For AlP (wurtzite), we search for the share of P replaced by As that brings the band gap to 1.785 eV. A result within 0.010 eV counts as a match. The method is RPBE, and the program is VASP. The relaxation of the structures was done beforehand, with PBE. Only the following settings are possible for the runs: 0, 16.7, 66.7, 83.3 and 100 %.

At 0 %, the first run gives 2.046 eV. The search started at one end of the range, and the result was too high. That leaves only the settings on one side. I chose 16.7 % for the next run. The result was 1.988 eV.

The direction was right, but the step was too small. A run at 83.3 %, further along, gives 1.855 eV. The last step helped, but it was too small. The next run is at 100 %, further on. It gives 1.780 eV. That is close enough to the target of 1.785 eV. The search stops here.